We look among 9 crystals that contain platinum for one whose density is 9.6 g/cm³, to within 0.4 g/cm³. Each candidate is calculated separately with PBE in the unnamed plane-wave code.

For each candidate we already have the mean atomic mass:

| candidate | mean atomic mass (u) |
|---|---|
| Pt3Br2 (P-3m1) | 149.01 |
| Pt2Rh (cubic Laves) | 164.36 |
| PtSiGe3 (P3m1) | 88.21 |
| Pd2PtSe6 (P-31m) | 97.97 |
| PtGe3 (Cu3Au type) | 103.24 |
| Pt3Ge2 (P-4m2) | 146.10 |
| Lu3Pt2 (P6/mmm) | 183.01 |
| PtF2 (Cmmm) | 77.69 |
| PtIr2 (cubic Laves) | 193.17 |

In earlier results for crystals that contain platinum, mean atomic mass and density mostly rise together: a higher mean atomic mass, a higher density. That tells us where to look.

Starting with PtF2, we get a density of 6.7 g/cm³. The result is below the target, so we move to a higher mean atomic mass. PtGe3 has 103.24 u and gives 9.6 g/cm³. This is the crystal that was sought, with a value matching 9.6 g/cm³.